The pressure required for a set mean nearest-neighbour distance in Cu6PtIr3 (P-6m2)

Exercise: at which pressure does the mean nearest-neighbour distance of Cu6PtIr3 (P-6m2) reach 2.567 Å, within 0.003 Å? We answer this with SevenNet-0 calculations in SevenNet. Consider only 0, 2, 4, 6 and 8 GPa, since runs at any other setting are not possible here.

Start with 0 GPa. The result is 2.611 Å.

The value so far is too high. Since pressure usually brings the atoms closer together, the next setting is 4 GPa. It gives 2.581 Å.

A straight line through the last two runs reaches the target at about 5.9 GPa. The nearest available setting is 6 GPa, which gives 2.567 Å.

Since this agrees with the target 2.567 Å within the tolerance, the search stops here.